I looked for the strain along [0001] under uniaxial stress at which the basal-plane lattice thermal conductivity at 300 K of ZnBeS2 (P3m1) hits 34.52 W/(m K) (tolerance 0.20 W/(m K)), using PET-OMAD-S in UPET 0.3.1. Runs are only available at 0, +1, +2 and +3 %.

First run at 0 %, result 35.60 W/(m K). The value from the first run, at the edge of the available settings, is too high. That leaves one direction only, and +2 % gives 33.22 W/(m K). A straight line through the last two runs reaches the target at about +0.9 %. The nearest available setting is +1 %, which gives 34.55 W/(m K). Close enough to 34.52 W/(m K), so that ends the search after three runs.

All runs, in the order they were made:

\begin{tabular}{lr}
\hline
strain (\%) & basal-plane lattice thermal conductivity at 300 K (W/(m K)) \\
\hline
0 & 35.60 \\
2 & 33.22 \\
1 & 34.55 \\
\hline
\end{tabular}